We ask at which pressure the lattice parameter c of MoS2 (R3m) reaches 17.825 Å, within 0.020 Å, and answer this with PBE+D3(BJ) calculations in GPAW 26.7.0. Runs are available at 0, 0.5, 1, 1.5 and 2 GPa and at no other settings.

Our first calculation was done at 1.5 GPa. It yields 17.598 Å. The value so far is too low. Since pressure usually shortens the lattice parameters, the next run moved to 1 GPa, which gave 17.701 Å.

A straight line through the last two runs reaches the target at about 0.40 GPa. The nearest available setting is 0.5 GPa, which gives 17.818 Å. This is close enough to 17.825 Å to satisfy the tolerance, and the search stops at this point.